In this example we had 13 crystals that contain calcium and wanted to find one with a Young's modulus of 62 GPa, within 7 GPa. We calculated the Young's modulus with SevenNet-l3i5 in SevenNet, one candidate at a time.

The formation energy of each candidate was already known from earlier calculations. We listed these values in the table below.

```
candidate           formation energy (eV/atom)
Ca2TiRuO6 (P4/mmm)                      -2.380
Na3CaLuSe4 (P-43m)                      -1.250
CaTaNO2 (P4/mmm)                        -2.279
BaCa5 (C2/m)                             0.011
BaCaH4 (Pmn2_1)                         -0.483
CaIrS2O (Cmcm)                          -0.998
Ca2TiNbO6 (P4/mmm)                      -2.874
Ca6SiSnO2 (P4/mmm)                      -1.550
CaSn2Pb (P4/mmm)                        -0.348
CaAl2Ga2 (C2/m)                         -0.306
Sr2CaF6 (Immm)                          -3.972
Sr4CaO5 (I4/m)                          -2.757
Ca2ZnGe (Fmmm)                          -0.453
```

Among crystals that contain calcium, a higher formation energy had mostly gone together with a lower Young's modulus in earlier results. This pattern helped us decide which candidate to try.

The search started with Ca2TiRuO6. The calculation gave 194 GPa. We were above the target. Following the rule of thumb, we tried CaSn2Pb, whose formation energy of -0.348 eV/atom is higher. The result was 22 GPa. The last two results defined a straight line, which met the target at a formation energy of about -0.821 eV/atom. We chose CaIrS2O (-0.998 eV/atom) as the closest match and obtained 80 GPa. A straight line through the last two results gave about -0.796 eV/atom for the formation energy we needed. The closest candidate still available was BaCaH4, at -0.483 eV/atom, and it gave 36 GPa. After four runs, the search ended without finding the crystal. The results, together with the rule we followed, put its formation energy between -0.998 eV/atom and -0.483 eV/atom. None of the remaining candidates lay in that window. The nearest value we obtained was 80 GPa, for CaIrS2O.